To find a crystal among 13 crystals of space group R3m with a density of 6.36 g/cm³ to within 0.20 g/cm³, sequential PBE+D3(BJ) calculations were carried out in VASP.

The following table contains the mean atomic mass of all candidates, which was known in advance.

| candidate | mean atomic mass (u) |
|---|---|
| MnBi2Te2Se2 | 126.58 |
| GaSbAsN | 70.10 |
| Zn2BiBr | 104.91 |
| Mg2SbBr | 62.57 |
| MnBiSbTe4 | 128.01 |
| In3SbTe6 | 123.18 |
| ZnSiS3 | 37.93 |
| NbWTe2S2 | 99.34 |
| GaTlSeS | 96.28 |
| Sb2Te2Se | 115.54 |
| ScAlTeSe2 | 71.50 |
| CdSnS2 | 73.81 |
| Sc4Sb3AsTe4Se8 | 88.11 |

For crystals of space group R3m, earlier results indicated that the density was mostly higher when the mean atomic mass was higher. The choice of candidates followed this trend.

We began with Mg2SbBr, which gave 3.29 g/cm³. The result fell short of the target, so a candidate with a higher mean atomic mass was calculated next. For In3SbTe6, with 123.18 u, the result was 6.73 g/cm³. A linear estimate based on the last two results gave a mean atomic mass of about 116.66 u. The candidate Sb2Te2Se, with 115.54 u, was closest and resulted in 6.49 g/cm³. This crystal was accordingly the one sought, and no further candidates were examined after three runs.